We search for the biaxial strain in the (001) plane that brings the band gap of SnSiO4 (Pmn2_1) to 1.750 eV ± 0.010 eV, using PBE+D3 in VASP 6.6.1. The crystal structures had been relaxed with PBE before these calculations. Runs are restricted to -1, -0.5, 0, +0.5 and +1 %, with no intermediate settings possible.

Starting from +1 % gives 1.611 eV. At the end of the range, the first run fell short of the target. That leaves the settings on one side only. With 0 %, the result is 1.727 eV. The change was in the right direction but too small, so the next run is at −0.5 %. It gives 1.785 eV. Neither −0.5 % nor 0 % gives a result within the tolerance, although the target of 1.750 eV lies between them and no setting exists in between. The best is 0 %, with 1.727 eV. A straight line through both results meets the target at roughly −0.20 %.

The runs, in the order in which they were made:

```
strain (%)  band gap (eV)
1                   1.611
0                   1.727
−0.5                1.785
```